**Selection of crystals of two elements by shortest interatomic distance**

Among 11 crystals of two elements, one is sought whose shortest interatomic distance equals 2.557 Å, to within 0.030 Å. Candidates are calculated one after another with r2SCAN, using the unnamed code.

The following table lists the candidates together with their mean atomic mass, which is already known.

```
candidate  structure  mean atomic mass (u)
CuAu          P4/mmm                   130
BP          wurtzite                    21
KF         NiAs type                    29
ScCl3      ReO3 type                    38
TaSi2         P6_222                    79
CsCl       CsCl type                    84
TeO2        fluorite                    53
ZrSi2           Cmcm                    49
PdGe            Pnma                    90
PbF2        fluorite                    82
SiC           P6_3mc                    20
```

Prior results for crystals of two elements suggest that the shortest interatomic distance is mostly larger where the mean atomic mass is higher, and the search makes use of this relation.

The search begins with BP, for which the calculation gives 1.959 Å. Because this value is below the target, the next calculation concerns TaSi2, whose mean atomic mass is higher, at 79 u. It returns 2.550 Å. This crystal thus satisfies the condition of the search, which ends here.